The volume per atom of Sr2CuBr2O2 (I4/mmm) as a function of strain along [001] under uniaxial stress

At which strain along [001] under uniaxial stress does Sr2CuBr2O2 (I4/mmm) reach a volume per atom of 19.67 Å³, within 0.02 Å³? We answer this with PBE+D3(BJ) calculations in CP2K. We can run at 0, +0.75, +1.5 and +2.25 % only.

A first run at 0 % returns 19.47 Å³. The value so far is too low. Since stretching a crystal usually gives it more volume, the next run uses +1.5 %, which gives 19.68 Å³. Since this falls within the tolerance, no further run is needed.